The aim was to find the biaxial strain in the (001) plane at which the Poisson's ratio of GaSb (zinc blende) reached 0.28, within 0.01. Calculations with PBEsol in Quantum ESPRESSO were used to answer this. The set of settings at which runs could be made was restricted to -2.4, -1.2, 0, +1.2 and +2.4 %.

Starting at 0 %, the calculated value was 0.25. Being too low, the first result alone did not indicate which way to move. A second run at +1.2 % gave 0.24.

The last two runs, joined by a straight line, pointed to about -3.6 %. At -2.4 %, the closest available setting, the result was 0.28. This value was accepted as within the tolerance, which ended the search.